### Which share of S replaced by Se brings the lattice parameter a of GaS (single layer) to its target value

Our aim was to locate the share of S replaced by Se at which GaS (single layer) has a lattice parameter a of 3.755 Å, allowing a deviation of 0.008 Å, and we did this through a series of PBEsol calculations in GPAW. The set of settings we were able to run comprises 0, 12.5, 62.5, 75 and 100 % and nothing else.

The search opened with a run at 75 %, which gave 3.710 Å.
The result lay too low. To learn which way to move, we ran a second calculation at 62.5 %, giving 3.688 Å.
The direction turned out to be wrong, so the following run went the other way, to 100 %, where we found 3.753 Å.
That is close enough to the target of 3.755 Å, and no further runs were needed.